Tuning the mean nearest-neighbour distance of Al2InAs2P (I-4m2) by pressure

The aim is the pressure that brings the mean nearest-neighbour distance of Al2InAs2P (I-4m2) to 2.444 Å within 0.001 Å. The calculations use PBEsol in the unnamed code. Calculations are available only at 0, 0.5, 1 and 2 GPa.

Starting at 0 GPa, we obtain 2.455 Å. It is known that pressure usually brings the atoms closer together. As the result was too high, the search moved to 0.5 GPa and obtained 2.449 Å.

A straight line through the last two runs reaches the target at about 0.92 GPa. The nearest available setting, 1 GPa, gives 2.444 Å. The target of 2.444 Å is thus met within the tolerance, and the search stops here.